## Searching crystals that contain fluorine for a target band gap

Among 15 crystals that contain fluorine, one is sought whose band gap is 9.18 eV within 0.20 eV. Calculations with HSE06@PBE in GPAW are run on one candidate after another. The crystal structures were relaxed beforehand with PBE+D3(BJ).

The table below gives the mean atomic mass of each candidate, which is known beforehand.

```
candidate	structure	mean atomic mass (u)
LiAsNF	R3m	28.72
TaSbF8	Cmmm	45.47
AsH4F	P6_3mc	16.33
As3PH16F4	Cm	14.49
LiLuH2F2	R3m	36.99
SrCaF4	P4/nmm	33.95
CaCdF4	P4/nmm	38.08
H3OF	Pnma	7.60
HfI2F2	Cmmm	94.06
HfBr2F2	Cmmm	75.26
BrF3	Cmc2_1	34.22
BiAsN2F2	C2/c	58.32
BaBiS2F	P4/nmm	85.89
PH4F	P6_3mc	9.00
ZrPbS2F2	P4mm	66.76
```

For crystals that contain fluorine, the mean atomic mass and the band gap have mostly moved in opposite directions in earlier results. So we pick candidates with that in mind.

The search opens with ZrPbS2F2, whose band gap is 2.55 eV.

The value falls short, so we pick H3OF, with a lower mean atomic mass of 7.60 u. Its result is 9.04 eV.

Found it after two runs. The search ends.